Screening crystals that contain titanium for a target density of states near the Fermi level

This workflow searches 13 crystals that contain titanium for a density of states near the Fermi level of 0.36 states/eV per atom, accepting results within 0.03 states/eV per atom. Each candidate is calculated in turn with PBEsol in GPAW. The candidates and their mean nearest-neighbour distance, as found in earlier calculations, are as follows.

| candidate | structure | mean nearest-neighbour distance (Å) |
|---|---|---|
| TiW3 | R-3m | 2.717 |
| TiVC2 | R-3m | 2.093 |
| ZrTiVN | P-6m2 | 2.318 |
| Ti2Pd3WGe3 | Amm2 | 2.527 |
| ZrTi2NiSi4 | Pm | 2.417 |
| TiWO5 | Amm2 | 1.876 |
| YTiGe | P4/nmm | 2.796 |
| TiTaCu6 | Pmm2 | 2.523 |
| Ti2CN | P4/mmm | 2.125 |
| TiTa2C3 | P-3m1 | 2.194 |
| Ti2SiSn | P-6m2 | 2.681 |
| HfTi2NiSi4 | P4/mmm | 2.692 |
| Ti4CN | I-4m2 | 2.060 |

The choice of candidate is guided by earlier results for crystals that contain titanium: in these, the mean nearest-neighbour distance and density of states near the Fermi level mostly rise together, so a larger mean nearest-neighbour distance points to a higher density of states near the Fermi level. The first candidate is ZrTiVN, with a calculated density of states near the Fermi level of 1.15 states/eV per atom. As the value exceeds the target, a crystal with a smaller mean nearest-neighbour distance is chosen next. This is TiWO5, at 1.876 Å, and the result is 0.09 states/eV per atom. Drawing a straight line through the two most recent results points to a mean nearest-neighbour distance near 1.989 Å. We therefore try Ti4CN (2.060 Å) and obtain 0.52 states/eV per atom. After three runs, the workflow stops without finding a suitable crystal. The rule that guided the search, taken together with the values obtained, places the required mean nearest-neighbour distance between 1.876 Å and 2.060 Å. No untried candidate lies within that interval. The nearest value came from Ti4CN, with 0.52 states/eV per atom.